Crystals of space group P3m1: looking for a chosen minimum direct gap

The question now is which of 12 crystals of space group P3m1 has a minimum direct gap of 2.125 eV, to within 0.100 eV. I calculate the minimum direct gap with mBJ in VASP, one candidate at a time. The geometries used here come from an earlier relaxation with r2SCAN, which is a different method. Each candidate comes with a known mean atomic mass, given in this table.

```
candidate    mean atomic mass (u)
Cd4TeSe3                      102
SiGeSn4O8                      50
MgCd2O3                        50
MgZn2O3                        34
MgZn8CdSe10                    72
MgHg2O3                        79
Cd2HgTe2Se                    127
Mg2ZnO3                        27
MgZn2Te3                       90
Zn4TeSe3                       78
YScGaN3                        41
AlGaInAs3                      73
```

Within crystals of space group P3m1, earlier results point to a trend: the mean atomic mass and the minimum direct gap mostly move in opposite directions. I choose the next candidate with this in mind. To begin, I calculate YScGaN3 and obtain a minimum direct gap of 2.625 eV. Since the value lies above the target, I choose a crystal with a higher mean atomic mass. This is SiGeSn4O8 (50 u), which gives 2.056 eV. That meets the target 2.125 eV within the tolerance, so the search ends with this crystal.